Here the aim was a shear modulus of 31 GPa, within 6 GPa, among 12 crystals that contain hafnium. Each candidate was calculated in turn at the MACE-MPA-0 level in MACE 0.3.16.

The volume per atom of each candidate, known from earlier calculations, is listed in the following table.

| candidate | structure | volume per atom (Å³) |
|---|---|---|
| HfWO5 | Pmc2_1 | 17.965 |
| SrHfAl2O6 | P-3m1 | 12.205 |
| HfTaC2 | P4/mmm | 11.789 |
| Hf2TiNbO8 | P-1 | 12.180 |
| HfNbPb2O6 | P4mm | 14.550 |
| Zr3Hf4Mn | Pmm2 | 21.664 |
| HfNbSi2Ge2 | C2 | 16.159 |
| HfV3O8 | C2/m | 10.969 |
| Sc3HfN4 | Pm-3m | 11.414 |
| HfCo2Ge | P4/mmm | 13.989 |
| HfMoCN | R3m | 11.027 |
| YHfFe2Co2 | Imm2 | 14.891 |

In earlier results for crystals that contain hafnium, those with a larger volume per atom were mostly found to have a lower shear modulus, and the candidates were selected accordingly.

1. We began with Hf2TiNbO8, whose shear modulus comes out as 84 GPa.
2. Being too high, the value calls for a larger volume per atom. For YHfFe2Co2, with 14.891 Å³, the result is 43 GPa.
3. From the last two results, a straight line meets the target at a volume per atom of roughly 15.684 Å³. Among those left, HfNbSi2Ge2 is nearest with 16.159 Å³, and its result is 103 GPa.
4. This step, to HfNbSi2Ge2, went against the rule of thumb, indicating that the volume per atom alone does not decide. The search was continued. With the value above the target, we turned to Zr3Hf4Mn, whose volume per atom is larger at 21.664 Å³, giving 33 GPa.

With this result within the tolerance, the crystal meets the target of 31 GPa, and no further candidates were examined.